The question is which of 9 crystals that contain cadmium has a band gap of 1.114 eV, within 0.040 eV. The band gap is calculated for one candidate at a time with RPBE in SIESTA. The following table lists the candidates together with their formation energy, taken from earlier calculations.

| candidate | structure | formation energy (eV/atom) |
|---|---|---|
| ZnCdO2 | P3m1 | −1.26 |
| ZnCd3Se2S2 | P3m1 | −0.68 |
| Rb2CdHgF6 | Fm-3m | −2.47 |
| Zn5Cd2Ni5 | P-3m1 | 0.00 |
| CdPbTeSe | P3m1 | −0.48 |
| Cd3CS | Pmmm | 0.44 |
| Mg2Zn3Cd2Se7 | R3m | −0.84 |
| BeCdSeS | P3m1 | −0.49 |
| Cd3Pb3Te3Se2S | Cm | −0.44 |

Within crystals that contain cadmium, those with a higher formation energy have in earlier results mostly shown a smaller band gap. The next candidate is chosen with this in mind.

The search begins with Cd3CS. Its band gap is 0.000 eV. The result falls short of the target. The next candidate is therefore ZnCd3Se2S2, whose formation energy is lower at −0.68 eV/atom. Its result is 0.948 eV. A linear estimate from the last two results puts the target near a formation energy of −0.88 eV/atom. The closest remaining candidate is Mg2Zn3Cd2Se7, with −0.84 eV/atom, which yields 1.082 eV. Since this crystal matches the target of 1.114 eV, the search concludes with it.